Which of these 8 crystals that contain selenium comes to a Fermi velocity of 2.322 ×10⁵ m/s within 0.050 ×10⁵ m/s? Candidates are taken one at a time, with LDA (VWN) calculations in FLEUR. These runs used structures relaxed previously with PBE+D3(BJ).

The mean atomic mass of every candidate is already known and is listed below.

| candidate | mean atomic mass (u) |
|---|---|
| PtSeS (P3m1) | 102 |
| TiTeSe (P3m1) | 85 |
| NbSeS (R3m) | 68 |
| RuSe2 (CdI2 type) | 86 |
| AuSbSeS (R3m) | 107 |
| GeSe2 (CdI2 type) | 77 |
| HfTeSe (P3m1) | 128 |
| InSe (rock salt) | 97 |

The choice is steered by earlier results for crystals that contain selenium, in which mean atomic mass and Fermi velocity mostly rise together, a higher mean atomic mass going with a higher Fermi velocity.

1. The first candidate is GeSe2, and its Fermi velocity comes out as 3.496 ×10⁵ m/s.
2. Above target, hence a candidate with a lower mean atomic mass: NbSeS, with 68 u, giving 2.325 ×10⁵ m/s.

This is within tolerance, so the answer is NbSeS, with 2.325 ×10⁵ m/s against a target of 2.322 ×10⁵ m/s. In all, two runs were needed.